Task: among 13 crystals of space group I-4m2, locate one whose elastic constant C12 lies within 1 GPa of 18 GPa. Each candidate gets its own PBE calculation in GPAW.

For each candidate, the formation energy is already known from earlier calculations. The table collects these values.

\begin{tabular}{lr}
\hline
candidate & formation energy (eV/atom) \\
\hline
Al3AsP2 & -0.58 \\
Al2InSbAs2 & -0.28 \\
AlIn2As3 & -0.31 \\
Ga2InSb3 & -0.15 \\
CeCuAgGe2 & -0.42 \\
MgZn2Se2S & -0.91 \\
Be2HgTe2Se & -0.33 \\
MgCd2Te3 & -0.60 \\
AlIn2P3 & -0.37 \\
In3AsP2 & -0.25 \\
AlIn2SbAs2 & -0.24 \\
AlIn2SbP2 & -0.26 \\
AlIn2Sb3 & -0.13 \\
\hline
\end{tabular}

For crystals of space group I-4m2, earlier results link a higher formation energy to a lower elastic constant C12 in most cases. That guides which candidate comes next.

We begin the search at Al3AsP2, which yields 30 GPa. Since the value is too high, we try AlIn2SbAs2, which has a higher formation energy (-0.24 eV/atom). Result: 23 GPa. The result lies above the target. Next is AlIn2Sb3, whose formation energy is higher (-0.13 eV/atom), and it yields 18 GPa. This crystal is the one the search looks for, so it stops here.